For ScAlN2 (R-3m), the minimum optical phonon frequency depends on the shear strain between [0001] and [11-20]. This search finds the shear strain between [0001] and [11-20] that gives a minimum optical phonon frequency of 210.19 cm⁻¹, within 0.50 cm⁻¹. The calculations are done with PBEsol in VASP. Calculations are restricted to the settings 0, +1.12, +2.25 and +3.38 %.

The first run is at 0 %. It gives 217.09 cm⁻¹.

An extreme setting was used first. Its result is too high. This leaves the settings on one side only. The workflow selects +1.12 % from them and obtains 213.74 cm⁻¹.

The last two results define a straight line. This line meets the target at about +2.3 %. The next run uses the nearest setting, +2.25 %, and gives 210.35 cm⁻¹.

This value lies within the tolerance. The search is complete after three runs.